Sought: the biaxial strain in the (001) plane that gives Cu2B2SeS3 (C2) a minimum direct gap of 2.971 eV ± 0.009 eV. Method: DD-RSH-CAM. Program: VASP. The calculations used structures previously relaxed with r2SCAN. Calculations are available only at -2, -1, 0, +1 and +2 %.

Starting at +2 %, the value obtained is 2.998 eV. Run 1 was placed at a boundary setting and returned a value above the target. All remaining candidates lie on one side of it. The next run, at 0 %, returned 2.932 eV.

A straight line through the last two results puts the target near +1.2 %. At +1 %, the nearest setting available, the value is 2.969 eV. This meets the target within the tolerance. No further runs were made.